### Setting the band gap of MgSiN2 (Pna2_1): a search over thickness of a film with (010) faces

Search over thickness of a film with (010) faces for MgSiN2 (Pna2_1). Goal: band gap 3.07 eV ± 0.02 eV. Each run uses PBE+D3(BJ) in CP2K. The calculations use structures relaxed earlier with PBE. Runs are available only at 6.5, 9.7, 13 and 16.2 Å.

Run 1 at 6.5 Å yields 2.67 eV.

The first run used the setting at one end of the range, and its value came out too low. That leaves only the settings on one side, so 13 Å is tried next. It gives 3.01 eV.

The value moved toward the target without reaching it, so the next run goes further, to 16.2 Å. It gives 3.07 eV.

This meets the target of 3.07 eV within tolerance, so no further runs are needed.